This search addresses the share of Ag replaced by Pd at which ZnAg (R-3m) attains a volume per atom of 14.16 Å³ (tolerance 0.06 Å³), using GPAW at the PBEsol level. The accessible settings were limited to 0, 25, 50, 75 and 100 %, and no intermediate values were considered.

The search is started at 0 %, where 15.32 Å³ is obtained.

The value from the first run at an extreme setting was found to be too high, which left settings on one side only. 50 % was taken next and gave 14.69 Å³.

A straight line through the last two runs reaches the target at about 92 %. The nearest available setting, 100 %, gives 14.16 Å³.

The target of 14.16 Å³ is thus met within the tolerance, and no further runs were required.